At which pressure does the volume per atom of YNbO4 (P-4m2) come to 11.09 Å³, to within 0.06 Å³? Calculations with PBEsol in GPAW are used to answer this. Calculations are available only at the following settings: 0, 5, 10, 15 and 20 GPa.

The initial setting is 0 GPa, and the corresponding result is 11.20 Å³.

So far the result is too high. It is known that pressure lowers the volume per atom. The search therefore moves to 5 GPa, which yields 10.91 Å³.

No available setting meets the tolerance. The target of 11.09 Å³ lies between the results for the neighbouring settings 0 GPa and 5 GPa, but neither is close enough. The closer of the two is 0 GPa, with 11.20 Å³. Linear interpolation between the two results reaches the target at about 1.9 GPa.